The share of Ge replaced by Si is sought at which the net spin moment per atom of ZrFe6Ge6 (P6/mmm) comes to 0.606 μB, to within 0.003 μB. Runs use TPSS with VASP. All crystal structures are those relaxed with PBEsol before the present runs. The entries for this crystal cover 0, 16.7, 50, 83.3 and 100 % and no other settings.

The first run, at 100 %, gives 0.589 μB. A value below the target at the end of the range leaves only one direction open. The run with 50 % comes next and gives 0.613 μB. The target lies between the results at 50 % and 100 %, so 83.3 % is next. It gives 0.605 μB. This satisfies the tolerance. No more settings are tried. The runs, interpolated, place exactly 0.606 μB near 79.1 %.